**The strain along [100] under uniaxial stress at which Si4Ge5Sn (I-4) reaches a given volume per atom**

At what strain along [100] under uniaxial stress does the volume per atom of Si4Ge5Sn (I-4) come to 23.148 Å³, within 0.020 Å³? This is answered by calculations with PET-OMat-S, carried out in UPET. Calculations exist at -1, 0, +1 and +2 %. Settings in between were not run.

The first run, at 0 %, gives 23.253 Å³. Because stretching a crystal usually gives it more volume, a value that is too high tells us which side to search next. The next setting is −1 %, with a result of 23.138 Å³. Since this falls within the tolerance, the search is complete.